Of 12 crystals that contain magnesium, the one whose effective electron mass equals 0.24 mₑ to within 0.02 mₑ is to be identified. Calculations are done singly, with LDA using CP2K 2026.2. The band gap of each candidate is known from earlier calculations and is listed below.

```
candidate	band gap (eV)
Mg5Te2Se2S (Imm2)	1.8
MgZn4CdS6 (R3m)	1.5
Mg2ZnCdTe4 (Pm)	1.4
Mg3Cd2Se2S3 (R3m)	1.6
MgCd2HgSe4 (I-42m)	0.5
Mg3Zn2O5 (R-3m)	2.4
Mg7SeS6 (Imm2)	2.6
Ca3MgOF6 (Pmn2_1)	4.7
Mg4Te2SeS (Aem2)	1.9
MgS (P6_3mc)	3.1
MgZn2CdTe4 (Pm)	1.0
MgCN2 (R-3m)	3.7
```

The choice is guided by a trend seen in earlier results for crystals that contain magnesium: where the band gap is larger, the effective electron mass is mostly larger as well.

Starting with Ca3MgOF6, the result was 0.54 mₑ. As the value is too high, the search moved to a smaller band gap, choosing MgS (3.1 eV). The calculation gave 0.24 mₑ. The result matches the target of 0.24 mₑ, so this is the crystal that was looked for. The search took two runs.